Using MACE-MPA-0 in MACE, runs on Ta4Co7Cu (C2/m) are made at several values of biaxial strain in the (100) plane until the volume per atom comes to 12.69 Å³, within 0.01 Å³. It should be recorded that runs were possible at -1, -0.5, 0, +0.5 and +1 % and at no other settings.

The first run, at 0 %, gave 12.81 Å³. Given that stretching a crystal usually gives it more volume, a value that is too high indicates on which side the next setting should lie. Accordingly, −0.5 % was chosen and gave 12.75 Å³.

According to a linear estimate based on the last two runs, the target lies at about −1.00 %. The nearest possible setting is −1 %, and it gave 12.69 Å³. The target is thus met within the tolerance, and the search concludes.